## Selection from single layers that contain nitrogen by electron affinity

To identify which of 10 single layers that contain nitrogen reaches an electron affinity of 4.4 eV within 0.1 eV, the electron affinity is calculated candidate by candidate with PBEsol as implemented in VASP.

The following table lists the candidates together with their mean nearest-neighbour distance, taken from earlier calculations.

```json
[
  {"candidate": "Pb2BrN", "mean nearest-neighbour distance (Å)": 2.447},
  {"candidate": "AlB2N3", "mean nearest-neighbour distance (Å)": 1.516},
  {"candidate": "AlBN2", "mean nearest-neighbour distance (Å)": 1.535},
  {"candidate": "Ga3As2N", "mean nearest-neighbour distance (Å)": 2.005},
  {"candidate": "BiSbN2F2", "mean nearest-neighbour distance (Å)": 2.076},
  {"candidate": "BiAsN2F2", "mean nearest-neighbour distance (Å)": 1.821},
  {"candidate": "BiPN2F2", "mean nearest-neighbour distance (Å)": 1.679},
  {"candidate": "ZrIN", "mean nearest-neighbour distance (Å)": 2.446},
  {"candidate": "Al3P2N", "mean nearest-neighbour distance (Å)": 1.958},
  {"candidate": "B3P2N", "mean nearest-neighbour distance (Å)": 1.592}
]
```

The choice of candidates was guided by earlier results for single layers that contain nitrogen, according to which those with a larger mean nearest-neighbour distance mostly show a larger electron affinity.

Calculation of AlB2N3 as the first candidate yields 1.6 eV.

This result is too low, so a crystal with a larger mean nearest-neighbour distance is taken next: ZrIN, with a mean nearest-neighbour distance of 2.446 Å. It gives 4.4 eV.

This crystal is therefore the one that was sought, and the search was concluded after two runs.